## Finding the biaxial strain in the (010) plane that gives HfMo2N3 (C2/m) a target volume per atom

We want to find the biaxial strain in the (010) plane at which HfMo2N3 (C2/m) has a volume per atom of 10.755 Å³, give or take 0.020 Å³. The runs use PET-MAD-S 1.6 in UPET. Calculations are possible at 0, +0.8, +1.6 and +2.4 %, and at no other settings.

Running at +2.4 % first, we obtain 10.978 Å³.

The current result is too high. It is known that stretching a crystal usually gives it more volume, so the search continues with +0.8 %. This gives 10.764 Å³.

The result falls within the tolerance, which completes the search.